The search covers 12 crystals of space group C2, and ends when a candidate with a maximum zone-centre phonon frequency without LO shift of 666.3 cm⁻¹, within 20.0 cm⁻¹, is found. Each PET-MAD-S 1.6 calculation is done in UPET. Previously calculated values of the bulk modulus are as follows for each candidate.

```
candidate,bulk modulus (GPa)
Nb2VCN2,273.9
Mg10TlPb,40.1
Nb3WSi2,179.6
TiNbSi3Ge,142.1
Si2Ge3PbN8,201.9
B5As2P3,154.6
Mg10GaTl,37.4
Mg10InTl,40.3
TiVSi3Ge,144.3
In2Ag2SeS3,50.5
Mg10AlTl,39.9
Al2Cu2TeS3,72.6
```

Earlier results for crystals of space group C2 show that those with a higher bulk modulus mostly have a higher maximum zone-centre phonon frequency without LO shift, which guides the choice of candidate. The first candidate is Nb3WSi2, with a maximum zone-centre phonon frequency without LO shift of 423.6 cm⁻¹. The result falls short of the target, so a crystal with a higher bulk modulus is needed. Nb2VCN2, with 273.9 GPa, gives 676.8 cm⁻¹. That matches the target of 666.3 cm⁻¹, and the search stops after two runs.